Finding a given effective hole mass within crystals that contain iodine

Target: an effective hole mass of 1.2 mₑ, within 0.1 mₑ. Candidates: 10 crystals that contain iodine. Method: PBE in CP2K 2026.2, one candidate per run.

The band gap of every candidate is known from earlier calculations:

| candidate | band gap (eV) |
|---|---|
| Cs2Au2I3Cl3 (Fmm2) | 0.67 |
| Li2ScInI6 (Fm-3m) | 1.74 |
| KTlI2 (P-3m1) | 2.96 |
| PbBIF4 (F-43m) | 2.50 |
| Zn2As3I (C2/c) | 0.93 |
| Cs4Sn3PbI12 (I4/m) | 0.86 |
| Cs2RbSn3I9 (P-3m1) | 0.43 |
| TlI (CsCl type) | 1.83 |
| TlPbI3 (cubic perovskite) | 1.33 |
| Na6IBrO2 (P4/mmm) | 1.91 |

Earlier results for crystals that contain iodine show that a larger band gap mostly goes with a larger effective hole mass. This guides the choice. The first candidate is TlI, with an effective hole mass of 0.6 mₑ. Too low, so the search moves to a larger band gap and takes KTlI2 (2.96 eV), which yields 1.2 mₑ. The search ends here. This crystal meets the target of 1.2 mₑ.